This section finds the pressure giving Sc2GeTe2Se2 (I-4m2) a volume per atom of 26.264 Å³, within 0.080 Å³, using MACE-MPA-0 calculations in MACE 0.3.16. The permitted settings are 0, 1, 2, 3 and 4 GPa. No other values can be requested.

Run 1: 0 GPa, result 26.703 Å³. Value so far: too high. Physically, pressure lowers the volume per atom. The search therefore moves to 1 GPa, with the result 26.226 Å³. The result matches 26.264 Å³ within the tolerance. The search ends after two runs. Interpolating between the calculated points gives about 0.92 GPa for exactly 26.264 Å³.